Finding the biaxial strain in the (100) plane that gives BaTiO3 (P4mm) a chosen density

The density of BaTiO3 (P4mm) should come to 6.206 g/cm³, within 0.008 g/cm³. The question is which biaxial strain in the (100) plane achieves this. Runs with PBEsol in the unnamed plane-wave code are used to find out. Only -1, -0.5, 0, +0.5 and +1 % can be used. Other settings are not available for runs.

First run: at 0 %, the value is 6.120 g/cm³. So far the result is too low. Since stretching a crystal usually lowers its density, the search moves to -0.5 %. That run gives 6.161 g/cm³. A straight line through the last two runs reaches the target at about -1.05 %. The nearest available setting is -1 %. It gives 6.202 g/cm³. That is close enough to 6.206 g/cm³. No further runs are needed.

All runs are collected below. The order is the order of calculation.

| strain (%) | density (g/cm³) |
|---|---|
| 0 | 6.120 |
| -0.5 | 6.161 |
| -1 | 6.202 |